Among 11 crystals with the wurtzite structure, a crystal with a band gap of 1.58 eV, within 0.20 eV, was sought by calculating the band gap of one candidate after another with HSE06 in the unnamed code. The crystal structures used in these calculations had previously been relaxed with PBEsol.

Each candidate's mean atomic mass, which is known in advance, appears in the following table.

| candidate | mean atomic mass (u) |
|---|---|
| AlP | 29 |
| AlAs | 51 |
| GeTe | 100 |
| SiC | 20 |
| GaN | 42 |
| MgO | 20 |
| CdSe | 96 |
| AlN | 20 |
| AlSb | 74 |
| CuO | 40 |
| BN | 12 |

The choice was guided by earlier results for crystals with the wurtzite structure, in which a higher mean atomic mass usually accompanied a smaller band gap.

1. The search begins with AlP, which gives 2.67 eV.
2. Too high a value calls for a higher mean atomic mass, so GaN, with 42 u, follows and gives 3.20 eV.
3. For GaN, the value went in the opposite direction to that expected, so the mean atomic mass alone does not determine the outcome. As the value is above the target, AlSb is chosen next for its higher mean atomic mass of 74 u, and it gives 1.64 eV.

This crystal is therefore the one that was sought, and the search ended there.